The volume per atom of Ga2InP3 (I-4m2) as we varied the strain along [100] under uniaxial stress

We used the unnamed code with PBEsol to work out which strain along [100] under uniaxial stress gave Ga2InP3 (I-4m2) a volume per atom of 21.652 Å³, allowing 0.020 Å³ either way. Only the settings -3.6, -2.4, -1.2 and 0 % are admissible for the calculations.

At 0 %, the starting point, the calculation gave 21.778 Å³.

At this point the value was too high. We knew that stretching a crystal usually gives it more volume, so we moved to -2.4 %, which gave 21.505 Å³.

From the last two runs, a linear estimate gave about -1.1 %. We could not run exactly there, so we took -1.2 % and got 21.644 Å³.

This was close enough to 21.652 Å³, so no further runs were needed.